## Finding the pressure at which ScInN2 (R-3m) reaches a target volume per atom

At which pressure does the volume per atom of ScInN2 (R-3m) reach 12.00 Å³, within 0.02 Å³? We answer this with PBE calculations in CP2K 2026.2. We can only run the calculation at 0, 2, 4 and 6 GPa. No other settings are available.

The first setting is 0 GPa. It gives 12.34 Å³. So far the result is too high. Because pressure lowers the volume per atom, the next setting is 4 GPa. It gives 12.08 Å³. A linear estimate puts the target at about 5.2 GPa. We choose the nearest setting, 6 GPa. The run gives 11.96 Å³. The search ends without a match. The settings 4 GPa and 6 GPa are next to each other, and 12.00 Å³ lies between their results. Both miss the tolerance. 6 GPa comes closest, at 11.96 Å³. Linear interpolation between the two gives about 5.3 GPa.